**Selection of a crystal with a target maximum zone-centre phonon frequency without LO shift from crystals that contain titanium**

Among 11 crystals that contain titanium, a crystal is sought whose maximum zone-centre phonon frequency without LO shift equals 560 cm⁻¹ to within 20 cm⁻¹. Candidates are calculated one after the other with PBE in VASP. Earlier calculations provide the mean nearest-neighbour distance for each candidate, as given in the following table.

```
candidate          mean nearest-neighbour distance (Å)
ZrTiNb2O8 (P-42m)                                 1.98
TiMo3 (Pm-3n)                                     2.60
TiZn (CsCl type)                                  2.72
Ti2O3 (R-3m)                                      1.82
TiFe2Pd (P4mm)                                    2.56
Mg2HfTiO6 (P4mm)                                  1.93
BaTiO3 (Amm2)                                     2.07
Hf3TiO8 (I-42m)                                   1.98
TiTaCoRu (P4mm)                                   2.65
ZrTiO4 (Pc)                                       1.92
TiIrO4 (Cmmm)                                     1.99
```

Earlier results for crystals that contain titanium show that those with a larger mean nearest-neighbour distance mostly have a lower maximum zone-centre phonon frequency without LO shift. This guides the choice of candidates.

1. The search begins with TiTaCoRu, which gives 289 cm⁻¹.
2. Since the value is too low, a candidate with a smaller mean nearest-neighbour distance follows, namely BaTiO3 with 2.07 Å. The calculation gives 550 cm⁻¹.

This crystal is therefore the one sought, and the search ends.